**HfAl3 (I4/mmm): setting the mean nearest-neighbour distance by changing the biaxial strain in the (110) plane**

For HfAl3 (I4/mmm), the biaxial strain in the (110) plane is changed until the mean nearest-neighbour distance is 2.816 Å, within 0.002 Å. All runs are done with PET-OMat-S in UPET 0.3.1. Only the values 0, +1, +2 and +3 % can be sampled in the calculations.

We start at 0 %. The result is 2.829 Å.

Run one used the outermost setting, and the value came out too high. The remaining settings are all on one side. The search moved to +1 %. This run gave 2.816 Å.

At +1 %, the value is 2.816 Å. This meets the target of 2.816 Å. The search took two runs.